# Dependence of the uniaxial stress of Sr2TiNbO6 (P4/mmm) on the strain along [100] under uniaxial stress

At what strain along [100] under uniaxial stress does the uniaxial stress of Sr2TiNbO6 (P4/mmm) come to −2.603 GPa, within 0.500 GPa? To find out, calculations were run with PBE in VASP. Calculations are available only at the settings -1.6, -0.8, +0.8 and +1.6 %.

A first calculation at −1.6 % gives a value of −5.071 GPa. The value so far is too low. Since more stretching needs more tensile stress, the next run used −0.8 %, which gave −2.434 GPa. This is close enough to the target of −2.603 GPa, and the search stops.